We look for the biaxial strain in the (001) plane that brings the minimum direct gap of Mg2SiO4 (spinel) to 7.04 eV, to within 0.02 eV, calculating with HSE06@PBE in GPAW. We took the crystal structures as relaxed beforehand with PBEsol. The settings available for the runs were -1.6, -0.8, 0, +0.8 and +1.6 %, and no others.

We start at +1.6 %, which gives 6.69 eV. Because the starting setting was already at the edge of the range, a result that is too low leaves the search with only one direction to move in. Trying +0.8 % next gives 6.82 eV.

Going by a straight line through the last two runs, the target lies at about −0.55 %. So the next run is at −0.8 %, the nearest possible setting, which gives 7.05 eV. Since the result now agrees with the target within the tolerance, no further runs are needed.